At which biaxial strain in the (0001) plane does the minimum direct gap of La2ScAlO6 (R-3) come to 4.27 eV, within 0.01 eV? This question is addressed by PBEsol calculations performed with VASP. The crystal structures had previously been relaxed with PBE. The settings considered here are limited to -0.8, 0, +0.8 and +1.6 %.

Starting at 0 %, we obtain 4.34 eV.

As the result lies above the target and the direction of change is not yet known, a second calculation is carried out at +0.8 %. It gives 4.27 eV. The target is reproduced within the tolerance, and the search terminates at this point.